The workflow varies the thickness of a film with (11-20) faces for ZrSiC2 (R3m). It stops when the calculated surface energy is within 0.020 J/m² of 1.272 J/m². All runs use r2SCAN in VASP 6.6.1. Calculations are restricted to the settings 4.9, 6.6, 8.2 and 9.9 Å.

At 4.9 Å, the first run gives 1.703 J/m².

With 8.2 Å, the second run gives 1.382 J/m². It is chosen because the first run, made at the end of the range, gave a value that is too high. Only one side of the range was left to search.

The direction was right, but the step was too small. A run at 9.9 Å, further along, follows. The result is 1.260 J/m².

The result matches the target of 1.272 J/m² within the tolerance. No further runs are needed.

All runs from this workflow are collected in the following table. They appear in the order of execution.

| thickness (Å) | surface energy (J/m²) |
|---|---|
| 4.9 | 1.703 |
| 8.2 | 1.382 |
| 9.9 | 1.260 |